At which biaxial strain in the (001) plane does the volume per atom of TiN (rock salt) reach 9.25 Å³, within 0.02 Å³? Calculations with LDA in SIESTA answer this. The data set covers -0.75, 0, +0.75 and +1.5 % and no other settings.

We start at 0 %. This gives 9.15 Å³. The value so far is too low. Since stretching a crystal usually gives it more volume, the next run uses +0.75 %. It gives 9.26 Å³. This is within the tolerance. The search ends here. By interpolation between the runs, the value 9.25 Å³ lies at about +0.682 %.